Target: a minimum direct gap of 5.408 eV (within 0.006 eV) for H2O (I4_1/amd). The biaxial strain in the (001) plane is varied and each setting is calculated with LDA in GPAW. All crystal structures are those relaxed with PBE+D3(BJ) before the present runs. Calculations are available only at -1, -0.5, 0, +0.5 and +1 %.

A first calculation at 0 % yields 5.394 eV. Too low so far. A second run at +0.5 % fixes the direction and gives 5.366 eV. The change moved away from the target. A run on the other side, at -0.5 %, gives 5.424 eV. Settings -0.5 % and 0 % are adjacent and their results enclose the target of 5.408 eV. Neither lies within the tolerance, so the search ends without a match. The nearest result is 5.394 eV, from 0 %. Interpolating linearly gives about -0.23 %.